### Product of resistivity and mean free path of Ti2Ag (I4/mmm) as a function of biaxial strain in the (001) plane

We look for the biaxial strain in the (001) plane at which Ti2Ag (I4/mmm) has a product of resistivity and mean free path of 16.0 ×10⁻¹⁶ Ω m². A deviation of up to 0.2 ×10⁻¹⁶ Ω m² is accepted. Each run is an r2SCAN calculation with the unnamed plane-wave code. The list of possible settings is fixed: -1.5, 0, +1.5 and +3 %. Runs at other settings are not possible.

We start at 0 %. The result is 14.8 ×10⁻¹⁶ Ω m². We are below the target. With one point the direction is unclear, so the next run is at +3 %. It yields 17.4 ×10⁻¹⁶ Ω m². From a linear estimate, the target lies at about +1.4 %. We pick +1.5 %, the nearest available setting, and get 16.0 ×10⁻¹⁶ Ω m². This value is close enough to the target of 16.0 ×10⁻¹⁶ Ω m². The search took three runs.